The question is which pressure brings the band gap of GeC (P6_3/mmc) to 0.41 eV, within 0.02 eV. It is answered by r2SCAN+D3(BJ) calculations carried out with VASP 6.6.1. Runs are available at 0, 0.5, 1, 1.5 and 2 GPa and at no intermediate or further settings.

The first calculation is done at 0 GPa and gives 0.70 eV. The first run used a setting at one end of the available range, and the result was too high. Only settings on one side are therefore left, and 1 GPa was run next. It gave 0.50 eV. Drawing a straight line through the last two points puts the target near 1.45 GPa. The run at 1.5 GPa, the nearest available setting, gives 0.40 eV. This meets the target within the tolerance. The search stops here, with three runs made in total.